## Finding the pressure that gives Cs4TiGeCl12 (R-3m) a chosen band gap

The question is at which pressure the band gap of Cs4TiGeCl12 (R-3m) reaches 2.217 eV. A tolerance of 0.010 eV is allowed. Calculations with PBE in VASP answer it. We can run the calculation at 0, 2, 4 and 8 GPa, and at no other setting.

We start at 0 GPa. The result is 2.280 eV.

An extreme setting was tried first. The value there is too high. Only one direction is left open. Setting 2 GPa is run next. It yields 2.215 eV.

The target of 2.217 eV is met within the tolerance. The search stops here.

Between the runs, the value would be exactly 2.217 eV near 1.94 GPa.